## Searching among crystals that contain gallium for a crystal with a target elastic constant C11

Target: an elastic constant C11 of 136.6 GPa, within 3.0 GPa, among 9 crystals that contain gallium. Method: PBE+D3 in CP2K, one candidate per run. The mean nearest-neighbour distance of each candidate is known from earlier calculations and is listed in the table below.

```
candidate,structure,mean nearest-neighbour distance (Å)
GaIn2Sb3,P3m1,2.7743
GaAgSe2,I-42d,2.4875
GaInS2,R3m,2.4546
GaBi,zinc blende,2.7758
GaAs,zinc blende,2.4807
Ga2TeSe,R3m,2.5231
GaInS3,R3c,2.4184
Li3Ga,Fm-3m,2.7149
AlGa2As2P,I-4m2,2.4292
```

In earlier results for crystals that contain gallium, those with a larger mean nearest-neighbour distance mostly had a lower elastic constant C11. This trend is used to decide which candidate to try next. The first run is for Ga2TeSe and gives 76.5 GPa. The result lies below the target, which points to a smaller mean nearest-neighbour distance. The next candidate is AlGa2As2P, with 2.4292 Å, and it gives 138.5 GPa. That is within the tolerance, so this is the crystal the search was meant to find.